### Matching a desired minimum direct gap across crystals of two elements

To find a crystal among 14 crystals of two elements with a minimum direct gap of 3.98 eV (within 0.10 eV), candidates were calculated one after another at the PW91 level using FLEUR. All calculations were carried out on structures that had been relaxed beforehand using r2SCAN.

The following table lists the mean atomic mass, already known, for each of the candidates.

| candidate | mean atomic mass (u) |
|---|---|
| BaS (rock salt) | 85 |
| Bi2O3 (P-42_1c) | 93 |
| Bi2O3 (P2_1/c) | 93 |
| BeS (P4_2/mnm) | 21 |
| BaO2 (I4/mmm) | 56 |
| BaO (rock salt) | 77 |
| BaTe (rock salt) | 132 |
| GeTe (R3m) | 100 |
| ZnS (zinc blende) | 49 |
| HfO2 (fluorite) | 70 |
| AlSb (zinc blende) | 74 |
| PbSe (rock salt) | 143 |
| CeO2 (fluorite) | 57 |
| MgS (rock salt) | 28 |

Among crystals of two elements, a higher mean atomic mass has mostly gone with a smaller minimum direct gap in earlier results, and the choice of candidates is guided by this. A first calculation for MgS gives 3.77 eV. Since the result falls short of the target, we moved to a lower mean atomic mass and calculated BeS (21 u), obtaining 3.94 eV. With this result, the search has found the crystal it was looking for, after two runs.